For 10 crystals that contain silicon, a minimum direct gap of 1.834 eV is sought, within 0.200 eV. One candidate at a time is calculated, using GLLB-SC in GPAW. Relaxation of the structures was done beforehand, with PBE. Known values of mean atomic mass are given for all candidates in the following table.

```
candidate,structure,mean atomic mass (u)
Li2MgSi2O6,R-3,17
Si2PbN4,Cc,46
SiGe2,C2/m,58
SiO2,R32,20
SiGeO4,I4_1md,27
SiGe2Sn,I-42d,73
TiSi2O6,C222,22
Si3GeC2,C222_1,30
ZrSiC2,P3m1,36
TiSiO4,P-6m2,23
```

The choice is guided by earlier results for crystals that contain silicon. In these, a higher mean atomic mass mostly went with a smaller minimum direct gap. The search begins with TiSiO4. It gives 6.317 eV. Too high a value is found. Next comes Si2PbN4, whose mean atomic mass is higher, at 46 u. The result is 1.924 eV. This crystal meets the requirement. The search is finished after two runs.